My question here is simple: what biaxial strain in the (11-20) plane brings the volume per atom of Ge2SnTe2Se (P-3m1) to 27.2 Å³, give or take 0.1 Å³? To find out, I ran r2SCAN calculations in VASP. I could only run the calculations at 0, +1, +2 and +3 %, so the answer has to come from those settings.

I started at 0 % and got 26.8 Å³.

So far the value was too low. It is well established that stretching a crystal usually gives it more volume, so the next setting to try was +2 %, and it gave 27.6 Å³.

By a straight line through the last two points, the target should lie around +1.0 %. At +1 %, the nearest setting, the result is 27.2 Å³.

That is close enough to the target of 27.2 Å³, so the search ends after three runs.